This search determined the pressure at which the minimum direct gap of CuAgCl2 (R3m) equalled 0.535 eV within 0.020 eV, using revPBE in FLEUR MaX-R8.1. The crystal structures had been relaxed beforehand with PBE. At no setting other than 0, 1.5, 3 and 6 GPa was a run possible.

At 0 GPa, the starting point, the result was 0.425 eV. The value from the first run was too low, and that run had already used a setting at the limit of the range. This left settings on one side only. The run with 1.5 GPa gave 0.450 eV. A straight line through the last two runs reached the target at about 6.6 GPa. The nearest available setting, 6 GPa, gave 0.587 eV. From the last two runs, a linear estimate placed the target at roughly 4.3 GPa. The nearest setting available was 3 GPa, which gave 0.485 eV. The results for the neighbouring settings 3 GPa and 6 GPa lay on either side of 0.535 eV, and both were outside the tolerance. The closest was 0.485 eV, obtained with 3 GPa. Interpolating linearly between the two results gave about 4.5 GPa for the target.